Which pressure gives Bi2Se3 (Pnma) a lattice parameter c of 11.07 Å, within 0.02 Å? Runs with LDA in GPAW settle it. The search is limited to 0, 1.5, 3 and 6 GPa, as runs at other settings are not possible.

First run: 0 GPa, result 11.28 Å. The value so far is too high. Since pressure usually shortens the lattice parameters, the next setting is 1.5 GPa. It gives 11.16 Å.

The last two results, joined by a straight line, hit the target at about 2.6 GPa. A run at 3 GPa, the nearest setting, gives 11.06 Å. Close enough to the target. Search finished after three runs.